Matching the lattice parameter a of H4CN2O (P2_12_12) to a target by changing the pressure

The aim is to find the pressure at which H4CN2O (P2_12_12) has a lattice parameter a of 3.61 Å, to within 0.03 Å. Calculations use PET-MAD-S 1.6+D3(BJ) in UPET 0.3.1. The available settings are 0, 0.5, 1 and 2 GPa. No other settings can be run.

We start at 1 GPa. The result is 3.52 Å. So far the value is too low. We know that pressure usually shortens the lattice parameters. The search therefore moves to 0.5 GPa and obtains 3.62 Å. This is within the tolerance, so the search ends.